We sought the share of Ta replaced by Nb at which the density of TaSe2 (P6_3/mmc) reaches 8.379 g/cm³, within 0.100 g/cm³, using r2SCAN+D3(BJ) calculations in VASP 6.6.1. Runs are available at 0, 25, 75 and 100 % and at no other settings.

A calculation at 100 % gives a value of 6.246 g/cm³. An undershoot at the very first run, which used the outermost setting, leaves a single direction open. Moving one step in that direction, to 75 %, gives 6.785 g/cm³. From the last two runs, a linear estimate puts the target at approximately 1 %. At 0 %, the closest available setting, the value is 8.421 g/cm³. This meets the target within the tolerance, and the search is therefore complete.